Target: a density of 6.664 g/cm³ for Lu2AsPO8 (I-4m2), within 0.020 g/cm³. Setting varied: biaxial strain in the (100) plane. Each run is calculated with SevenNet-0+D3(BJ) in SevenNet 0.13.0. The workflow accepts -1.6, -0.8, 0, +0.8 and +1.6 % as settings and no others.

Starting at 0 %, the run returns 6.726 g/cm³.

It is known that stretching a crystal usually lowers its density. As the value so far is too high, +1.6 % is the appropriate next setting. It yields 6.575 g/cm³.

From the last two runs, a linear estimate places the target at about +0.66 %. At +0.8 %, the nearest setting available, the result is 6.650 g/cm³.

This is within the tolerance of the target, and the search ends after three runs.